The strain along [110] under uniaxial stress at which the mean nearest-neighbour distance of GeSnO2 (P4/nmm) equals 2.170 Å, to within 0.001 Å, is found by calculations in VASP 6.6.1 with rev-vdW-DF2. The set of settings for which results can be obtained is limited to 0, +1, +2 and +3 %.

The search begins at 0 %, where the value is 2.165 Å. The last result is too low, and stretching a crystal usually moves its atoms apart. Accordingly, +2 % is tried next. It yields 2.175 Å. A line through the last two points meets the target at about +1.0 %. The run at +1 %, the nearest setting, yields 2.170 Å. The tolerance is met, so no further run is needed.

For reference, the runs are tabulated here in the order in which they were carried out.

\begin{tabular}{lr}
\hline
strain (\%) & mean nearest-neighbour distance (Å) \\
\hline
0 & 2.165 \\
2 & 2.175 \\
1 & 2.170 \\
\hline
\end{tabular}